**Which shear strain between [001] and [110] gives AlRu (CsCl type) the wanted maximum zone-centre phonon frequency without LO shift?**

Here I looked for the shear strain between [001] and [110] that gives AlRu (CsCl type) a maximum zone-centre phonon frequency without LO shift of 358.5 cm⁻¹, allowing a deviation of 2.0 cm⁻¹. All runs used HSEsol in the unnamed plane-wave code. One thing to be aware of is that the setting cannot be varied freely. Runs are possible at 0, +1.5, +3 and +4.5 % and at no other values.

At 0 %, the starting point, the result is 325.7 cm⁻¹. Starting at an extreme setting has a useful consequence here: the value was too low, so every remaining candidate lies on the same side. The next run used +1.5 % and returned 336.6 cm⁻¹. From the last two runs, a linear estimate gives about +4.5 %. Taking the nearest available setting, +4.5 %, the result is 359.2 cm⁻¹. That is within the tolerance, so the search stops here.

Below are all the runs described above, listed in the order I made them.

```
strain (%)  max. phonon at Γ, no LO shift (cm⁻¹)
0                                          325.7
1.5                                        336.6
4.5                                        359.2
```